For Cd4HgTe5 (I-4), the ionisation energy is to be brought to 5.941 eV, within 0.004 eV, by choice of thickness of a film with (100) faces. Each run is a calculation with PBE0@PBE in GPAW 26.7.0. Before these calculations, the structures were relaxed with PBEsol. Only the following settings are available for calculation: 5.1, 10.3, 15.4 and 20.5 Å.

At 20.5 Å, the first run yields 5.931 eV.

The first run lies at a limit of the range, and its result is too low. Only one direction is left. The run at 10.3 Å gives 5.963 eV.

The results at 10.3 Å and 20.5 Å bracket the target. A run at 15.4 Å, which lies between them, gives 5.942 eV.

The deviation from the target 5.941 eV is within the tolerance. The search ends here.